Tuning the in-plane stress of W3MoS8 (Imm2) by biaxial strain in the (001) plane

Using VASP with PBE+D3(BJ), we search for the biaxial strain in the (001) plane giving W3MoS8 (Imm2) an in-plane stress of 2.08 GPa, within 0.30 GPa. We can run at -1.6, -0.8, +0.8 and +1.6 % only.

First, at -0.8 %: -1.36 GPa. So far the result is too low. Given that more stretching needs more tensile stress, +1.6 % is the natural next step, and it gives 2.29 GPa. This lies within the tolerance of the target, so the search ends after two runs.